Target: a formation energy of -1.031 eV/atom, within 0.010 eV/atom, among 9 crystals with the rock-salt structure that contain bismuth. Calculations run one candidate at a time, with PET-OMat-S in UPET. Known mean nearest-neighbour distance of the candidates, taken from earlier calculations:

| candidate | mean nearest-neighbour distance (Å) |
|---|---|
| SmBi | 3.22 |
| YBi | 3.17 |
| BiSb | 3.20 |
| LaBi | 3.33 |
| ScBi | 3.02 |
| HoBi | 3.15 |
| DyBi | 3.17 |
| LuBi | 3.12 |
| TbBi | 3.18 |

Earlier results for crystals with the rock-salt structure that contain bismuth show that those with a larger mean nearest-neighbour distance mostly have a lower formation energy. This guides the choice. The search begins with HoBi, whose formation energy is -0.814 eV/atom. The value lies above the target. A larger mean nearest-neighbour distance is called for, and BiSb, at 3.20 Å, gives 0.064 eV/atom. Contrary to the rule of thumb, BiSb moved away from the target, so the mean nearest-neighbour distance is not all that matters. The search continues. Since the value is too high, LaBi is tried next for its larger mean nearest-neighbour distance of 3.33 Å. It gives -1.033 eV/atom. Found after three runs: this crystal is within the tolerance of the target value.